Determination of the strain along [001] under uniaxial stress yielding a specified uniaxial stress for TaNO (C2/m)

A uniaxial stress of -1.7 GPa, within 0.4 GPa, was sought for TaNO (C2/m) by varying the strain along [001] under uniaxial stress. All runs were performed with MACE-MPA-0 in MACE. Only the values -1.6, -0.8, +0.8 and +1.6 % can be sampled in the calculations.

The search was begun at +1.6 %, where 4.0 GPa was obtained. The result up to this point was too high. This, together with the fact that more stretching needs more tensile stress, led to +0.8 % being calculated next, and 2.0 GPa was obtained. According to a straight line through the two latest results, the target lies at about -0.68 %. At -0.8 %, the nearest possible setting, -2.0 GPa was obtained. With this, the target was reached to within the tolerance after three runs in total.